Finding the strain along [100] under uniaxial stress at which Ba2HfTiO6 (P4/mmm) reaches a target mean nearest-neighbour distance

This section asks which strain along [100] under uniaxial stress gives Ba2HfTiO6 (P4/mmm) a mean nearest-neighbour distance of 2.1882 Å, within 0.0010 Å, and answers it with PBE calculations in VASP 6.6.1. Calculations can be done at -3, -2, -1 and 0 % and at no other setting.

The first value, obtained at -2 %, is 2.1846 Å.

It is known that stretching a crystal usually moves its atoms apart. With the current value too low, the search continues at -1 %, which yields 2.1904 Å. The results for the adjacent settings -2 % and -1 % enclose 2.1882 Å, yet each lies outside the tolerance. The closest result belongs to -1 % and amounts to 2.1904 Å. Joining the two results by a straight line gives an estimate of about -1.4 % for the target.